The aim is the strain along [001] under uniaxial stress at which Co3NiSi8 (C2/m) has a mean nearest-neighbour distance of 2.3147 Å (tolerance 0.0010 Å). Runs were done with PBE in the unnamed plane-wave code. Only -3.6, -2.4, -1.2 and 0 % can be run, and nothing in between.

I began at -3.6 % and got 2.2945 Å. Current result: too low. Stretching a crystal usually moves its atoms apart, so the correction points one way, and -1.2 % is the next run. It gives 2.3082 Å. Fitting a line through the last two results puts the target near -0.1 %. I ran the nearest setting, 0 %: 2.3142 Å. The target was 2.3147 Å, and this result is within the tolerance, which ends the search.